Here is how I found the biaxial strain in the (0001) plane at which ReWMo2S8 (P3m1) has a density of 6.345 g/cm³, to within 0.020 g/cm³. All runs were done with PBE+D3(BJ) in GPAW. Bear in mind that the calculations can be set up at 0, +1.2, +2.4 and +3.6 % and at no other settings.

The first setting was 0 %, with a result of 6.592 g/cm³. Since the value was too high and stretching a crystal usually lowers its density, the sensible next step was +1.2 %. It gave 6.470 g/cm³. A linear estimate from the last two runs gives roughly +2.4 %, and since +2.4 % is the nearest available setting, I ran that and obtained 6.349 g/cm³. Since this lies within the tolerance, the search was complete after three runs.